Which of these 9 crystals that contain antimony has a volume per atom of 28.77 Å³, within 0.40 Å³? We calculate the volume per atom one candidate at a time with r2SCAN in VASP 6.6.1.

Below is the mean atomic mass for every candidate, known before the search starts.

```
candidate       structure  mean atomic mass (u)
Ga2InSbAsP           Pmm2                  80.3
Si2Sb3AsO14            P3                  36.0
SbAs2Te2S           P-3m1                  93.1
LiSbTe2             P-3m1                  96.0
Mn2Sb              P4/nmm                  77.2
Al3Sb2P                Cm                  59.2
Al2GaIn2Sb3As2         Pm                  86.8
In4BiSb3             I4mm                 129.2
AlGa3SbAs3             Cm                  72.8
```

For crystals that contain antimony, past results suggest that a larger volume per atom usually comes with a higher mean atomic mass. We pick candidates with that in mind.

Our first calculation, for Al3Sb2P, gives 26.16 Å³. That is too low, so we moved to a crystal with a higher mean atomic mass: AlGa3SbAs3, at 72.8 u. It gives 24.26 Å³. For AlGa3SbAs3 the result moved away from the target, which shows that the mean atomic mass alone does not settle it. The search continues. To bring the value up to the target, we chose a crystal with a higher mean atomic mass, namely LiSbTe2 at 96.0 u. The result is 28.69 Å³. This is the one we were looking for, found after three runs.